Searching crystals of space group C2/m for a target volume per atom

Which of these 11 crystals of space group C2/m comes to a volume per atom of 16.37 Å³, within 0.50 Å³? Each is calculated in turn with PET-MAD-S 1.6 using UPET 0.3.1. The candidates and their known mean atomic masses are as follows.

| candidate | mean atomic mass (u) |
|---|---|
| CrPb2O5 | 68.3 |
| Zr4Hf2CN5 | 67.0 |
| NiCu4 | 62.6 |
| GaIn3N4 | 58.8 |
| KAg3Se2 | 86.8 |
| GaIn2Sb2As | 103.0 |
| ReGe2 | 110.5 |
| Zn3Te2Se | 88.4 |
| TaNb5N6 | 60.8 |
| CuAu3Sn4 | 141.2 |
| Sc2AlGa3In2N8 | 41.7 |

Previous work on crystals of space group C2/m shows that their mean atomic masses and volumes per atom mostly increase together, which guides the selection. The calculation for KAg3Se2, the first candidate, gives 24.26 Å³. Since the value exceeds the target, Sc2AlGa3In2N8 follows, with a lower mean atomic mass of 41.7 u. It yields 10.47 Å³. The last two results, joined by a straight line, reach the target at a mean atomic mass of about 61.0 u. Next comes TaNb5N6, the closest left at 60.8 u, which gives 10.81 Å³. To raise the result, we choose CrPb2O5, whose mean atomic mass of 68.3 u is higher. The calculation gives 16.27 Å³. This crystal is therefore the one sought, and the search ends after four runs.